The aim is to find the biaxial strain in the (010) plane at which NiSb2 (Pnnm) has a volume per atom of 20.20 Å³, to within 0.05 Å³. I use PBEsol in the unnamed code. The settings I can compute are limited to -1.6, -0.8, 0, +0.8 and +1.6 %.

Run one, at −0.8 %: 20.41 Å³.

My current result is too high, and stretching a crystal usually gives it more volume. I therefore chose −1.6 % and obtained 20.18 Å³. It matches the target of 20.20 Å³ within the tolerance. Search complete.